The task is to find, among 13 crystals that contain magnesium, a crystal with a formation energy of -0.94 eV/atom. The tolerance is 0.10 eV/atom. The calculations use MACE-MPA-0 in MACE, one candidate at a time. Earlier calculations give the volume per atom of each candidate. The table lists them.

```
candidate     structure  volume per atom (Å³)
Na6MgO4          P6_3mc                 13.80
Mg4ZnCdO6            P1                 12.85
Mg4SiGeO8          C2/m                 10.35
MgSc2O4          I4/mmm                 11.06
Mg2In3As3          P4mm                 22.84
LiMg7             P-6m2                 22.44
MgNiTe2           P-4m2                 28.87
Mg2ZnCd2CuO6         Cm                 13.60
Ba2Mg            I4/mcm                 50.42
MgZnAl4Se8        F-43m                 22.09
Mg3Cd3SeS5         P3m1                 25.43
Mg2ZrGeN4            Cm                 15.56
MgZn4SnO6          P3m1                 13.30
```

Within crystals that contain magnesium, crystals with a larger volume per atom mostly show a higher formation energy. This comes from earlier results. It guides which candidate we try.

MgZn4SnO6 is the first candidate. It gives a formation energy of -1.66 eV/atom.

The value lies below the target. So the next candidate should have a larger volume per atom. We take MgZnAl4Se8, whose volume per atom is 22.09 Å³. The result is -0.89 eV/atom.

This is within the tolerance of the target. This crystal is the one we were looking for.